Which of 11 crystals that contain rhodium has a density of states near the Fermi level of 0.289 states/eV per atom, within 0.030 states/eV per atom? Density of states near the Fermi level is calculated one candidate at a time with r2SCAN in GPAW.

The mean nearest-neighbour distance of each candidate is known from earlier calculations.

| candidate | mean nearest-neighbour distance (Å) |
|---|---|
| Cu5RhMo2 (Amm2) | 2.553 |
| Al6Cu2Rh (P2/m) | 2.506 |
| RhGe (zinc blende) | 2.359 |
| Al2Rh (P4/mmm) | 2.543 |
| PtRhMo6 (P4/mmm) | 2.780 |
| SrRh2 (cubic Laves) | 2.887 |
| HfRh3 (Cu3Au type) | 2.779 |
| HfRhGe (P-62m) | 2.610 |
| Rh2P (antifluorite) | 2.396 |
| BaRh2 (cubic Laves) | 2.960 |
| RhRu (C2) | 2.653 |

The choice is guided by earlier results for crystals that contain rhodium: where the mean nearest-neighbour distance is larger, the density of states near the Fermi level is mostly higher.

First candidate: BaRh2, density of states near the Fermi level 1.140 states/eV per atom.

The result is too high, so Rh2P follows, its mean nearest-neighbour distance smaller at 2.396 Å. Result 0.312 states/eV per atom.

It is within tolerance, so this is the crystal sought.